### A wanted longitudinal speed of sound among crystals of space group I4mm

Target: a longitudinal speed of sound of 4.6 km/s, tolerance 0.1 km/s, among 10 crystals of space group I4mm. The calculations use PET-OMat-S in UPET and treat one candidate at a time.

Each candidate already has a calculated mean nearest-neighbour distance. The values are these:

```
candidate   mean nearest-neighbour distance (Å)
TiTaWC3                                    2.14
CaZn3Ga                                    2.68
Ta4Cr3RuN4                                 2.11
SrZn3Ga                                    2.75
BaZn3Ga                                    2.80
CoCu3Ag                                    2.55
TaNbWC3                                    2.20
NiRhRu                                     2.60
MoSiGe                                     2.64
Sr4H4BrCl3                                 2.71
```

Among crystals of space group I4mm, earlier results show that a larger mean nearest-neighbour distance mostly goes with a lower longitudinal speed of sound. This guides the choice.

The first calculation treats SrZn3Ga and yields 3.6 km/s. The result falls short of the target. We move to a smaller mean nearest-neighbour distance and pick CoCu3Ag (2.55 Å), which gives 4.6 km/s. This crystal meets the target of 4.6 km/s. The search ends after two runs.